At which biaxial strain in the (001) plane would the Fermi velocity of Nb (bcc) come to 5.707 ×10⁵ m/s, within 0.006 ×10⁵ m/s? This was determined by PBEsol calculations in GPAW 26.7.0. Only the settings -1.5, -0.75, 0, +0.75 and +1.5 % were available for the runs.

A first calculation was made at -0.75 %. The result was 5.725 ×10⁵ m/s. The result was too high. With only one point, the direction was unknown, so -1.5 % was tried next, and it gave 5.734 ×10⁵ m/s. A straight line through the last two runs reached the target at about +0.75 %. The nearest setting available was +0.75 %, which gave 5.642 ×10⁵ m/s. Since the target fell between the values at -0.75 % and +0.75 %, 0 % was chosen next. It gave 5.709 ×10⁵ m/s. This value was accepted as within the tolerance, which ended the search. By interpolation, 5.707 ×10⁵ m/s exactly would lie at about +0.022 %.